Our task is to find, among 8 crystals that contain gallium, a crystal with a bulk modulus of 51.49 GPa, within 4.00 GPa. Each candidate gets its own MACE-MPA-0 calculation in MACE.

Here is the volume per atom for each candidate, taken from earlier calculations.

| candidate | structure | volume per atom (Å³) |
|---|---|---|
| Ga3B3AsN5 | Cm | 11.64 |
| Al6GaInN8 | C2/m | 9.26 |
| Al2Ga3InSb4As2 | C2 | 23.15 |
| Ca2GaAgTe4 | I-42m | 38.64 |
| GaNi | CsCl type | 12.42 |
| GaAu5P | P4/mmm | 18.25 |
| Al2GaIn3Sb3As3 | Pm | 29.48 |
| GaInBi2O6 | R3 | 14.25 |

We lean on a trend from earlier results. In crystals that contain gallium, the ones with a larger volume per atom mostly show a lower bulk modulus, and that tells us where to look.

We start with Ca2GaAgTe4, and its bulk modulus comes out at 30.18 GPa. The result is below the target, so we go for a smaller volume per atom. With Al2GaIn3Sb3As3, at 29.48 Å³, we get 49.79 GPa. So this is the crystal we are looking for, and we stop after two runs.